Which of the crystals that contain cadmium has the wanted transverse speed of sound

We seek, among 14 crystals that contain cadmium, a crystal whose transverse speed of sound is 2.74 km/s, to within 0.05 km/s. Candidates are calculated one after another with LDA in Quantum ESPRESSO 7.5.

The following table gives the known mean atomic mass of each candidate.

```
candidate   structure  mean atomic mass (u)
Cd2TeSe          P3m1                 107.8
CdS          wurtzite                  72.2
ZnCd2HgTe4      P-4m2                 125.1
ZrCdO3            R-3                  50.3
Be3CdSe3S         R3m                  51.1
CdF2         fluorite                  50.1
BaCd3F8         Pm-3m                  52.2
MgCd2Te2Se       P3m1                  97.2
ZnCd2HgS4       P-4m2                  77.4
MgCdO2         P4/mmm                  42.2
Ba3ZnCd2        P-3m1                 117.0
Ba3CdF8         Pm-3m                  56.4
CdTe         wurtzite                 120.0
Sc2ZnCd       Heusler                  66.9
```

Among crystals that contain cadmium, a higher mean atomic mass has in earlier results mostly gone together with a lower transverse speed of sound. The search draws on this tendency.

For Sc2ZnCd, the first candidate, the calculation yields 2.63 km/s.

Since the value is too low, the next candidate should have a lower mean atomic mass. For Ba3CdF8 (56.4 u), the result is 2.19 km/s.

Against the rule of thumb, Ba3CdF8 lies further from the target than before. The mean atomic mass is therefore not the only influence. The search goes on. The next candidate, MgCdO2, has a lower mean atomic mass of 42.2 u, since the last result was too low. It gives 3.45 km/s.

A straight line through the last two results puts the target at a mean atomic mass of about 50.2 u. Among the remaining candidates, ZrCdO3 comes nearest with 50.3 u, and it gives 2.72 km/s.

This lies within the tolerance. This crystal is the one that was sought.